This search asks which of 10 crystals of space group P6_3/mmc reaches a minimum direct gap of 1.65 eV, within 0.06 eV. The minimum direct gap is computed for a single candidate at each step, with PBE in GPAW 26.7.0. The crystal structures were relaxed beforehand with PBEsol.

We already have the mean atomic mass for all candidates, as listed below.

\begin{tabular}{lr}
\hline
candidate & mean atomic mass (u) \\
\hline
SnO2 & 50.2 \\
ScInO3 & 41.6 \\
NaNbSe2 & 68.5 \\
RbBiTe2 & 137.4 \\
Mg4Ga2O7 & 26.8 \\
ScBiO3 & 60.4 \\
KBeSb & 56.6 \\
YAlSe3 & 70.6 \\
Sc2GaN3 & 33.6 \\
YScO3 & 36.4 \\
\hline
\end{tabular}

Earlier results give us a hint for crystals of space group P6_3/mmc. Those whose mean atomic mass is higher mostly have a minimum direct gap that is smaller, so we pick candidates with that in mind.

Our first calculation is for KBeSb, and it gives a minimum direct gap of 1.31 eV. We need to go up, so we try a lower mean atomic mass: ScInO3 at 41.6 u, which gives 2.44 eV. A straight line through the last two results puts the target at a mean atomic mass of about 52.1 u. Of the crystals left, SnO2 comes nearest, at 50.2 u, and gives 1.67 eV. That meets the target of 1.65 eV, and this crystal is the one we were after.